How to find the pressure that gives Al2Ga2GeO8 (C2/m) a wanted lattice parameter c

At which pressure does the lattice parameter c of Al2Ga2GeO8 (C2/m) reach 9.2676 Å, within 0.0020 Å? We answer this with calculations using PET-OMAD-S in UPET 0.3.1. Runs are available at 0, 1.5, 3 and 6 GPa and at no other settings.

The first run, at 0 GPa, gives 9.2983 Å. The value so far is too high. We know that pressure usually shortens the lattice parameters, so the next setting to try is 3 GPa. It gives 9.2684 Å. This is within the tolerance of the target, so the search ends here after two runs.